So, for CdO (rock salt), we're looking for the share of Cd replaced by Ca where the mean nearest-neighbour distance comes out at 2.3536 Å, within 0.0010 Å. Each run is a PBEsol calculation in VASP 6.6.1. The runs available to us cover 0, 25, 50 and 75 %, and nothing in between.

First we try 50 %, which gives 2.3641 Å. That's too high, and from one run we can't tell which way to move, so the next run is at 75 %. It gives 2.3775 Å. From a linear estimate based on the last two runs, the target should be near 30 %, so the next run is at 25 %, the nearest available, giving 2.3602 Å. Drawing a straight line through these two points, the target falls at roughly 6 %. We go to 0 %, the closest setting we can use, and get 2.3535 Å. Close enough to 2.3536 Å, and the search ends after four runs.